A search among films that contain arsenic for a chosen ionisation energy

The task: among 8 films that contain arsenic, find one with an ionisation energy of 5.364 eV, within 0.030 eV. Each candidate is calculated in turn with LDA in CP2K. The geometry was not relaxed here. That step used PBE beforehand.

We start from earlier calculations. They give the following band gap for the candidates.

```
candidate             crystal structure                    film  band gap (eV)
Al3In3Sb2AsP3(10-10)               P31m                  18.9 Å           0.35
Ga2In3As5(100)                    I-4m2                   8.5 Å           0.71
Al4GaAs5(11-20)                     R3m                   8.1 Å           1.13
Si15As2N18(0001)                      –  7 Å, As at the surface           1.21
Al4GaAsP4(010)                       Cm                   3.9 Å           2.08
Ga5As3P2(11-20)                     R3m                   4.0 Å           1.62
Al3Ga2As5(11-20)                    R3m                   4.1 Å           1.77
Al2In3Sb3As2(100)                  Imm2                   8.9 Å           0.64
```

Among films that contain arsenic, a larger band gap mostly goes with a higher ionisation energy. Earlier results show this. We use it to pick the next candidate.

1. The first candidate is Al3Ga2As5(11-20). Its ionisation energy comes out at 5.544 eV.
2. Too high. We move to a smaller band gap and pick Ga5As3P2(11-20) (1.62 eV). The result is 5.477 eV.
3. Next comes a linear estimate: a band gap of about 1.37 eV. That points to Si15As2N18(0001), whose band gap is 1.21 eV. It gives 5.524 eV.
4. This goes against the rule of thumb. Si15As2N18(0001) moved the result away from the target. Other factors matter besides band gap. The search continues. Since the value is too high, Al4GaAs5(11-20) is tried next, having a smaller band gap of 1.13 eV. It yields 5.350 eV.

Close enough. This is the crystal with a result near 5.364 eV, and no more candidates are needed.